Screening crystals that contain iodine for a target effective hole mass

Calculations with GPAW at the LDA level were carried out candidate by candidate to find which of 10 crystals that contain iodine has an effective hole mass of 0.82 mₑ within 0.03 mₑ. Prior to these calculations, all structures were relaxed with PBEsol.

For each candidate, the table below gives the band gap obtained in earlier calculations.

\begin{tabular}{lrr}
\hline
candidate & structure & band gap (eV) \\
\hline
Cs2Ge2I3Br3 & Cm & 0.51 \\
Ag2ICl & P3m1 & 0.69 \\
Rb2IBrO6 & R3m & 3.00 \\
Rb2ZnCdH4I6O2 & P1 & 2.55 \\
RbZnH2I3O & Cc & 2.71 \\
Mg4CI4 & I4/mmm & 0.36 \\
GaCuI4 & I-4 & 1.61 \\
SnPI & Cm & 0.37 \\
Ba2MgI2Cl4 & I4/mmm & 3.37 \\
MgScSe2I & I-4m2 & 1.49 \\
\hline
\end{tabular}

For crystals that contain iodine, earlier results indicate that the effective hole mass is mostly larger where the band gap is larger. We use this to guide the choice. The first candidate is RbZnH2I3O, with a calculated effective hole mass of 0.86 mₑ. Being too high, this led us to a candidate with a smaller band gap, namely Rb2ZnCdH4I6O2 (2.55 eV), for which the calculation gives 0.83 mₑ. This crystal is therefore the one that was looked for, and the search ends after two runs.